**The band gap of crystals of four elements and a search for a chosen value**

The question here was which of the 11 crystals of four elements reaches a band gap of 5.4 eV to within 0.2 eV. I used B3LYP in VASP and calculated the candidates one after the other. All structures were taken from an earlier relaxation with PBEsol.

For every candidate the mean atomic mass was known beforehand, as shown in the table.

```
candidate    structure  mean atomic mass (u)
ZrTiPb2O6         Amm2                  64.9
ZnCd2Te2Se       I-4m2                 104.1
BaSrHf2O6        I-42m                  67.8
RbLiBrCl           R3m                  51.9
Sr2ZrHfO6         P4/m                  54.1
LiIn3Sb2Te2      P-4m2                 106.3
ZrTiPb2O6         Imm2                  64.9
YSc2InN4          P2/m                  43.7
LuSc2InN4         P2/m                  54.5
BeCd2Te2Se       I-4m2                  94.7
Ba2ZrTiO6         Amm2                  51.0
```

Earlier results for crystals of four elements show that those with a higher mean atomic mass mostly have a smaller band gap. I used this to guide my choice.

I began the search with LiIn3Sb2Te2 and obtained 1.3 eV. To bring the result up, I went to RbLiBrCl, which has a lower mean atomic mass (51.9 u). Its result was 6.0 eV. A straight line through the last two results puts the target at a mean atomic mass of about 58.8 u. Of the candidates left, LuSc2InN4 (54.5 u) comes nearest, and it gave 2.3 eV. Because the result was too low, I looked for a lower mean atomic mass and chose Sr2ZrHfO6 at 54.1 u. I got 5.4 eV. This crystal matches the target of 5.4 eV within the tolerance, which ended my search.